### Strain along [1-100] under uniaxial stress as a control parameter for the volume per atom of WMoTe2Se2 (P3m1)

The volume per atom of WMoTe2Se2 (P3m1) was calculated with the unnamed plane-wave code at the PBE+D3(BJ) level for several values of the strain along [1-100] under uniaxial stress, until a value of 21.726 Å³ was reached within 0.020 Å³. No runs are possible at settings other than -2.4, -1.6, -0.8 and 0 %.

At 0 %, a value of 21.950 Å³ was obtained. The value obtained so far was too high. Since stretching a crystal usually gives it more volume, the search moved to -1.6 %, which gave 21.721 Å³. The deviation from the target of 21.726 Å³ is smaller than the tolerance, and the search was stopped at this point.